The aim is to find the biaxial strain in the (100) plane that brings the mean nearest-neighbour distance of Sc2AlGa (Cmmm) to 2.991 Å, within a tolerance of 0.002 Å. The calculations are carried out with PBE in CP2K. Calculations could be carried out only at the following settings: 0, +0.8, +1.6 and +2.4 %.

The series began at 0 %, with a result of 2.955 Å. The present result is too low, and because stretching a crystal usually moves its atoms apart, the appropriate side of the range is clear. The next run, at +0.8 %, returned 2.966 Å. A linear estimate from the last two results places the target near +2.62 %. The run at +2.4 %, the closest setting available, gave 2.990 Å. This result falls within the accepted tolerance around the target of 2.991 Å. No further setting was tested.